Task: find the biaxial strain in the (11-20) plane at which the mean nearest-neighbour distance of InSb (wurtzite) reaches 2.865 Å, within 0.001 Å. Calculations with MACE-MPA-0 in MACE answer this. The answer must come from runs at -1, -0.5, 0, +0.5 and +1 %, since these are the only settings that can be computed.

Run 1 is at +1 %: 2.871 Å. The value is too high. Since stretching a crystal usually moves its atoms apart, the next run uses +0.5 %, which gives 2.865 Å. With this result inside the tolerance, the search ends. It took two runs.